This section follows a search through 12 crystals of space group Pmmm for a volume per atom of 16.931 Å³, with a tolerance of 0.400 Å³, where each candidate was calculated in turn with LDA in VASP.

The following table gives the known mean atomic mass of each candidate.

```
candidate    mean atomic mass (u)
CsPbI2Br                      135
Mn2NiAuO4                      54
MnFe2Ni2Pd3                    75
Pt3SnS4                       104
TiMoSi2                        50
Ta3MoC4                        86
Pt3PbS4                       115
Pt3GeS4                        98
Co2NiPt                        93
YScGa10Pt2                     87
Zn3CS                          48
Ta3Nb5                        126
```

For crystals of space group Pmmm, previous results indicate that the volume per atom is mostly larger when the mean atomic mass is higher, and the search made use of this. The first candidate is Ta3MoC4, whose volume per atom comes out as 10.644 Å³. To raise the value, the search moves to a higher mean atomic mass and takes Pt3SnS4 (104 u), which gives 19.745 Å³. The two most recent results, joined by a straight line, point to a mean atomic mass near 98 u, and Pt3GeS4, with 98 u the closest of those left, gives 18.774 Å³. From a straight line through the last two results, the target should lie at a mean atomic mass of about 87 u. Among the remaining crystals, YScGa10Pt2, at 87 u, is closest and gives 17.071 Å³. This crystal meets the target within the tolerance and ends the search.